Setting biaxial strain in the (100) plane to reach a chosen volume per atom in Y2Bi2Te3Se3 (Cm)

This brief records a search for the biaxial strain in the (100) plane that brings the volume per atom of Y2Bi2Te3Se3 (Cm) to 28.68 Å³, to within 0.09 Å³, using PBE+D3(BJ) as implemented in VASP 6.6.1. Results can be obtained at -4.5, -3, -1.5 and 0 %. Intermediate or additional settings are not available.

A first calculation is made at 0 %, with the result 30.41 Å³. At this stage the result is too high. It is known that stretching a crystal usually gives it more volume. The search therefore moves to -3 %, where the value is 29.27 Å³. A straight line through the last two runs reaches the target at about -4.6 %. The nearest available setting, -4.5 %, gives 28.67 Å³. The target is thereby reached within the tolerance, which ends the search after a total of three runs.